At which pressure does the mean nearest-neighbour distance of TaVN2 (P3m1) reach 1.8886 Å, within 0.0007 Å? Calculations with PBEsol in VASP answer this. Calculations are available only at 0, 1.5, 3 and 4.5 GPa.

The search begins at 0 GPa, giving 1.8939 Å. Because pressure usually brings the atoms closer together, a value that is too high calls for a move to 1.5 GPa. That setting gives 1.8906 Å. By a straight line through the last two results, the target lies at about 2.4 GPa. Run at the nearest setting, 3 GPa: 1.8872 Å. The search ends without a match. Settings 1.5 GPa and 3 GPa are neighbours whose results bracket 1.8886 Å, yet both fall outside the tolerance. Closest is 3 GPa, at 1.8872 Å, and a straight line between the two results meets the target near 2.4 GPa.